# Adjusting strain along [010] under uniaxial stress to reach a target uniaxial stress in CuRh (Pmma)

This search looks for the strain along [010] under uniaxial stress that brings the uniaxial stress of CuRh (Pmma) to -2.03 GPa within 0.30 GPa. All runs use PBE in VASP. The available settings are -2.4, -1.2, +1.2 and +2.4 %, and runs at settings in between are not possible.

The first run, at +2.4 %, gives 2.73 GPa.

So far the result is too high. It is known that more stretching needs more tensile stress. Following this, the search moves to -1.2 % and obtains -1.94 GPa.

The search is complete after two runs, since the value meets the tolerance.